To find the pressure at which BN (zinc blende) attains a lattice parameter a of 3.5720 Å, within 0.0020 Å, we performed a series of PBEsol calculations with Quantum ESPRESSO. Since runs are possible only at 0, 4, 8, 12 and 16 GPa, the answer is restricted to these values.

An initial calculation at 0 GPa yields 3.6074 Å. It is known that pressure usually shortens the lattice parameters. As the current result was too high, this pointed to 4 GPa as the next setting, and the run there gave 3.5951 Å.

A straight line through the last two results reaches the target at about 11.5 GPa. The nearest available setting is 12 GPa, which gives 3.5721 Å. This value lies within the tolerance, so the search was complete after three runs.